For In5Ag4Au3 (P3m1) we seek the biaxial strain in the (0001) plane that brings its volume per atom to 20.426 Å³, allowing a tolerance of 0.020 Å³. The calculations are run with PBE+D3(BJ) in VASP. It should be borne in mind that the computations are limited to -1, -0.5, 0, +0.5 and +1 %.

We begin at −0.5 % and obtain 20.155 Å³.
Our value is too low at this stage. Since stretching a crystal usually gives it more volume, the next setting to try is 0 %, and it gives 20.273 Å³.
A straight line through the last two runs reaches the target at about +0.65 %. The nearest available setting is +0.5 %, which gives 20.346 Å³.
From a linear estimate, about +1.05 % should hit the target. The closest available setting is +1 %, and its result is 20.415 Å³.
This meets the target of 20.426 Å³ within the tolerance, and the search ends after four runs.